I wanted to find the thickness of a film with (110) faces at which InAs (zinc blende) has a minimum direct gap of 0.551 eV (tolerance 0.020 eV), so I ran Quantum ESPRESSO with RPBE at several settings. The structures themselves come from an earlier relaxation with PBE. The settings available to me are 6.6, 8.8, 10.9 and 13.1 Å, and nothing in between.

Starting at 6.6 Å, I got a value of 0.889 eV. The value from my first run was too high, and that run had used the last setting available in that direction. That left one side only, so I tried 10.9 Å and got 0.635 eV. I was heading the right way but hadn't reached the target, so I tried 13.1 Å next. The result was 0.548 eV. This meets the target of 0.551 eV within the tolerance, and I ended the search after three runs.